At which share of Cu replaced by Co does the density of states near the Fermi level of AlCu4 (R-3m) reach 0.49 states/eV per atom, within 0.04 states/eV per atom? Calculations with vdW-DF in SIESTA 5.4.2 answer this. The geometries come from an earlier relaxation with PBEsol. Runs can be made at 0, 12.5, 62.5, 75 and 100 % only.

The first run is made at 62.5 %. The result is 1.00 states/eV per atom.

This is too high. One run does not show which way to go. A second run is made at 12.5 %. It gives 0.47 states/eV per atom. This is close enough to the target. The search took two runs in all.